# The ionisation energy of sheets that contain bismuth and the choice of a crystal

The question is which of 11 sheets that contain bismuth has an ionisation energy of 5.70 eV, within 0.09 eV. The ionisation energy is calculated with LDA in VASP 6.6.1, one candidate at a time. Before these calculations, the structures were relaxed with PBE+D3(BJ). For each candidate the band gap is known from earlier calculations and appears in the following table.

```
candidate             form  band gap (eV)
CdBiClO2          2 layers            2.9
BiSb3Te6          2 layers            0.4
BiSbTe3           2 layers            0.4
Bi2TeSe2          3 layers            0.6
Bi2Se2S           3 layers            0.3
BiSbS3            2 layers            0.5
Bi2Te2S           3 layers            0.4
Bi2Sb2Te3Se3  single layer            0.4
BiSbSe3       single layer            0.7
NaBiCl4           2 layers            2.6
Bi4TeSe5      single layer            0.8
```

Earlier results for sheets that contain bismuth show that those with a larger band gap mostly have a higher ionisation energy. The choice of candidate follows this rule.

Starting with Bi2Sb2Te3Se3, the result is 5.42 eV.

The result is too low, which points to a larger band gap. The next candidate is therefore Bi2TeSe2, with a band gap of 0.6 eV, and it gives 5.68 eV.

The result meets the target of 5.70 eV within the tolerance, so this is the crystal sought.